A density of states near the Fermi level of 0.965 states/eV per atom, within 0.030 states/eV per atom, is the target of this search among 12 crystals of space group Cmmm that contain manganese. For each candidate, the density of states near the Fermi level is obtained from a separate PBE calculation in Quantum ESPRESSO. For each candidate, the volume per atom obtained in earlier calculations is shown below.

| candidate | volume per atom (Å³) |
|---|---|
| Mn2Ni2N | 10.7 |
| V3Mn | 12.6 |
| Mn2Co2N | 10.4 |
| Mn2AlC2 | 9.1 |
| MnPtO4 | 10.3 |
| Mn2AlP2 | 15.7 |
| MnCrO4 | 9.5 |
| MnMo | 13.8 |
| Mn2AlB2 | 9.1 |
| MnWO4 | 11.3 |
| MnFe3Co2 | 11.5 |
| VMnO4 | 9.8 |

Earlier results for crystals of space group Cmmm that contain manganese show that those with a larger volume per atom mostly have a higher density of states near the Fermi level. This is used to guide the choice of candidates. The first candidate is Mn2Co2N, for which a density of states near the Fermi level of 0.706 states/eV per atom is obtained. This result is below the target, so a crystal with a larger volume per atom is taken next: V3Mn, whose volume per atom is 12.6 Å³. It gives 0.975 states/eV per atom. With this result inside the tolerance, the crystal is identified as the one sought, after two runs.